Among 12 crystals that contain gallium, the aim is one with a minimum direct gap of 0.637 eV, within 0.070 eV. Candidates are calculated one after another with PBE+D3 in CP2K. Below is the mean nearest-neighbour distance of each candidate, taken from earlier calculations.

\begin{tabular}{lrr}
\hline
candidate & structure & mean nearest-neighbour distance (Å) \\
\hline
GaSe & P-6m2 & 2.47 \\
GaAgSe2 & I-42d & 2.49 \\
AlGaSbAs & R3m & 2.53 \\
Ga3AlN4 & Pm & 1.93 \\
AlGaInN3 & P3m1 & 1.96 \\
AlGa2SbAs2 & Cm & 2.51 \\
GaN & NiAs type & 2.15 \\
AlGaIn2O6 & P-6m2 & 1.98 \\
Ga2TeSe & R3m & 2.52 \\
GaAl3As4 & I-42m & 2.47 \\
Al2GaP2N & I-4m2 & 2.16 \\
GaAgTe2 & I-42d & 2.69 \\
\hline
\end{tabular}

Earlier results for crystals that contain gallium show that those with a larger mean nearest-neighbour distance mostly have a smaller minimum direct gap. I used this to choose the candidates. The first candidate is GaAgSe2, with a minimum direct gap of 0.280 eV. Since the value is too low, the next choice is GaSe, whose mean nearest-neighbour distance is smaller at 2.47 Å. The result is 0.675 eV. This is the crystal in question. The search is finished after two runs.